At which biaxial strain in the (0001) plane does the mean nearest-neighbour distance of WSe2 (P6_3/mmc) reach 2.526 Å, within 0.001 Å? Calculations with GFN1-xTB in tblite answer this. A run can be set up at -2, -1, 0, +1 and +2 %, but not at any other setting.

The first run, at +2 %, gives 2.534 Å. So far the result is too high. It is known that stretching a crystal usually moves its atoms apart. This points to +1 % as the next setting, which gives 2.527 Å. This is within the tolerance. The search is complete.